# Share of Mo replaced by Ta and the volume per atom of WMo3N4 (P-6m2)

Calculations with PET-OMat-S in UPET 0.3.1 show at which share of Mo replaced by Ta the volume per atom of WMo3N4 (P-6m2) comes to 10.219 Å³, within 0.030 Å³. The available settings are 0, 33.3, 66.7 and 100 %. No others can be used.

First, a run at 100 %. It gives 10.822 Å³. The search started from an extreme setting. That run gave a value that was too high. All remaining settings therefore lie on one side. The next choice was 66.7 %, which gave 10.621 Å³. The last two runs suggest, on a straight line, about 0 %. So the next run is at 0 %, the nearest setting. It gives 10.218 Å³. The value falls within the tolerance. The search took three runs in all.